The aim is the biaxial strain in the (0001) plane that brings the minimum direct gap of AlInSn2O6 (R3) to 1.52 eV, within 0.01 eV. Calculations with PBEsol in VASP 6.6.1 answer this. The accessible settings are limited to -1, -0.5, 0, +0.5 and +1 %.

The calculation at 0 % comes first and gives 1.56 eV.

The value is too high. Since a single run gives no direction, a second run follows at -0.5 %, giving 1.60 eV.

A straight line through the last two runs reaches the target at about +0.50 %. The nearest available setting, +0.5 %, gives 1.52 eV.

The result matches the target of 1.52 eV within tolerance, and no further runs are needed.